# Adjusting the strain along [001] under uniaxial stress until MgF2 (rutile) has the required minimum direct gap

Goal: find the strain along [001] under uniaxial stress at which MgF2 (rutile) has a minimum direct gap of 6.75 eV (±0.01 eV). All runs used PBEsol+D3 in SIESTA. Runs are only available at -2, -1, 0, +1 and +2 %.

Starting at 0 %: 6.70 eV. That falls short, and the direction isn't clear from one run. At +1 % I get 6.66 eV. Drawing a straight line through the last two results gives about -1.2 %. At -1 %, the closest setting, the result is 6.75 eV. This is within the tolerance, and the search is done.